The strain along [100] under uniaxial stress is sought at which the density of W2MoSi6 (C2/m) comes to 8.78 g/cm³, within 0.01 g/cm³. The density is calculated with PBEsol in VASP 6.6.1. Restriction: the setting is limited to -1.5, -0.75, 0, +0.75 and +1.5 %.

Run 1 (0 %): 8.74 g/cm³. It is known that stretching a crystal usually lowers its density. With the value too low, the search moves to -1.5 %, which gives 8.82 g/cm³. The linear estimate is about -0.75 %, and the nearest setting available is -0.75 %. It gives 8.78 g/cm³. This is close enough to the target, and the search ends here after three runs.